At which share of S replaced by Te does the density of CdS (zinc blende) reach 4.813 g/cm³, within 0.050 g/cm³? Calculations with Stillinger-Weber in LAMMPS 22 Jul 2025 answer the question. Calculations are available only at 0, 25, 50, 75 and 100 %.

At 75 %, the first calculation gives 5.694 g/cm³. As the value exceeds the target and the direction is not yet known, the next run is at 100 %. It gives 5.864 g/cm³. Since the value moved away from the target, a run on the other side is made at 25 %. It yields 5.184 g/cm³. Going further in the same direction, the next run is at 0 %, which gives 4.830 g/cm³. Since the value is now within the tolerance, no further runs are needed. The search took four runs in all.